### Selecting a crystal with a set effective electron mass from crystals that contain carbon

Which of 11 crystals that contain carbon has an effective electron mass of 0.7 mₑ, within 0.1 mₑ? Candidates are calculated one at a time with HSE06+D3 in VASP 6.6.1.

Each candidate's band gap, as obtained in earlier calculations, is given here.

\begin{tabular}{lrr}
\hline
candidate & structure & band gap (eV) \\
\hline
H4C8N & P-1 & 2.180 \\
FeSn2C6N6 & P-3 & 4.902 \\
SeCO & R3m & 5.303 \\
H2C5S2N2 & P2\_1/c & 2.506 \\
CO2 & P4\_2/mnm & 8.323 \\
AuCN & P6mm & 2.448 \\
H15C14SO & P-1 & 1.585 \\
CSO & R3m & 6.185 \\
H4C5 & P2\_1/c & 3.997 \\
PH2SeC8F3 & P-1 & 2.128 \\
CF4 & C2/c & 11.808 \\
\hline
\end{tabular}

In earlier results on crystals that contain carbon, band gaps and effective electron masses mostly move in opposite directions, a larger band gap going with a smaller effective electron mass. The search relies on this.

1. Run 1: H4C8N, giving 2.2 mₑ.
2. Since the value is too high, the next candidate is CSO, whose band gap is larger (6.185 eV). Result: 1.5 mₑ.
3. The linear estimate from the last two results is a band gap of about 10.762 eV. The closest candidate left is CF4, at 11.808 eV, which gives 0.7 mₑ.

This is the crystal being looked for. The search ends after three runs.